### The biaxial strain in the (11-20) plane required for a chosen mean nearest-neighbour distance in BaSi2 (CdI2 type)

Our task is to locate the biaxial strain in the (11-20) plane that brings the mean nearest-neighbour distance of BaSi2 (CdI2 type) to 2.7056 Å, within 0.0020 Å, by means of PET-OMat-S calculations in UPET. Runs may be carried out at -1.5, -0.75, 0, +0.75 and +1.5 %, and at no other settings.

The calculation at 0 %, our starting point, gives 2.7404 Å.

We know from physics that stretching a crystal usually moves its atoms apart. With the present value too high, the appropriate next setting is -0.75 %, and the calculation there gives 2.7232 Å.

A linear estimate from the last two results places the target near -1.52 %. We therefore run at -1.5 %, the nearest setting available, and obtain 2.7062 Å.

The result therefore meets the target within the tolerance. In total, three runs were needed.